Objective: find the biaxial strain in the (001) plane at which the density of TiAl2 (Cmmm) reaches 3.672 g/cm³ within 0.009 g/cm³. Each run is a PBEsol calculation in VASP. Runs are available only at the following settings: -3.6, -2.4, -1.2 and 0 %.

The first run is made at 0 % and gives 3.620 g/cm³. The current result is too low. It is known that stretching a crystal usually lowers its density. Accordingly, -2.4 % is chosen next. Result: 3.734 g/cm³. Assuming a linear dependence between the last two runs gives -1.1 %. The closest setting available, -1.2 %, yields 3.676 g/cm³. The result agrees with the target of 3.672 g/cm³ within the tolerance. The search is complete after three runs.